Finding the share of Pb replaced by Cd that gives Pb2SeS (P4/mmm) a chosen lattice parameter a

Let's find the share of Pb replaced by Cd at which the lattice parameter a of Pb2SeS (P4/mmm) hits 4.304 Å, within 0.020 Å. We use CP2K with PBEsol for each run. The settings we can run are 0, 25, 50, 75 and 100 %, and those are the only ones available to us.

At 100 %, our first calculation comes out at 3.921 Å. Starting at the edge of the available settings gave a value below what we want. Nothing lies past that edge, so the search can only continue inward, with 75 %. That run gives 4.030 Å. The direction was right, the step was too small. So we continue to 50 % and get 4.187 Å. Putting a straight line through the last two results puts the target at roughly 31 %. The closest setting is 25 %, and there we get 4.225 Å. We moved in the right direction but fell short. The next run is further on, at 0 %, and gives 4.304 Å. That is within the tolerance, and the search stops after five runs.